## The ionisation energy across films that contain silicon and the search for a target value

The task is to find, among 9 films that contain silicon, a crystal whose ionisation energy is 7.389 eV within 0.100 eV. The calculations use r2SCAN in GPAW. They are done one candidate at a time.

Previous calculations already give one property for each candidate. That property is the band gap. The table shows it.

```
candidate,crystal structure,film,band gap (eV)
TiSi3C4(11-20),P3m1,6.3 Å,1.3
MgSiN2(11-20),R-3m,5.7 Å,2.8
ZrSiSe(100),P4/nmm,7.2 Å,0.2
Ge2SiN4(010),P2_1/m,6.0 Å,1.8
Si2Ge3Sn(010),Imm2,"12.1 Å, H-capped",0.8
ZnSiP2(110),I-42d,7.6 Å,1.2
Si3Ge2C(11-20),P3m1,3.6 Å,0.8
SiO2(110),C222_1,8.8 Å,3.5
HfSiO4(100),P-42_1m,6.7 Å,4.0
```

Among films that contain silicon, a larger band gap mostly goes with a higher ionisation energy. Earlier results show this. It guides which candidate to try next.

We start with MgSiN2(11-20). The result is 4.833 eV. The last result is too low. So the next candidate has a larger band gap: HfSiO4(100), at 4.0 eV. It gives 8.141 eV. Drawing a straight line through the last two results gives about 3.7 eV for the band gap. Of those left, SiO2(110) (3.5 eV) is nearest: 7.319 eV. This is the crystal we were looking for. Its result matches the target, 7.389 eV.